**The minimum direct gap of crystals of four elements and the search for a match**

Among 14 crystals of four elements, we seek one whose minimum direct gap is 0.4 eV, within 0.1 eV. Calculations with LDA in VASP 6.6.1 check the candidates one at a time. A separate method, PBEsol, was used earlier to relax the crystal structures. Here are the candidates with their mean atomic mass, which is already known.

| candidate | mean atomic mass (u) |
|---|---|
| Cs2ScCuCl6 (P-3m1) | 58.70 |
| AlIn3AsP3 (Aem2) | 67.41 |
| Sr2HfTiO6 (I4/m) | 49.76 |
| Sr4TiSnO8 (C2/m) | 46.07 |
| KScZr2O6 (Amm2) | 36.25 |
| SiGeN2O (P2_1) | 28.95 |
| LaNbSi2O8 (I-4m2) | 34.66 |
| AlInCu2O4 (P-3m1) | 41.61 |
| HfTiPb2O6 (Pmm2) | 73.68 |
| ScGaHgO4 (R3m) | 54.18 |
| Pb8Te4Se3S (C2/m) | 152.31 |
| CsTiTlF6 (P3m1) | 55.46 |
| MgZn3Hg2S6 (Cm) | 67.83 |
| HfSnPb2O6 (I4mm) | 80.76 |

A rule of thumb guides the next pick. In earlier results for crystals of four elements, those with a higher mean atomic mass mostly have a smaller minimum direct gap.

CsTiTlF6 comes first. It gives 4.1 eV. To bring the value down, we need a higher mean atomic mass. Pb8Te4Se3S has 152.31 u and gives 0.4 eV. This is the crystal the search was looking for.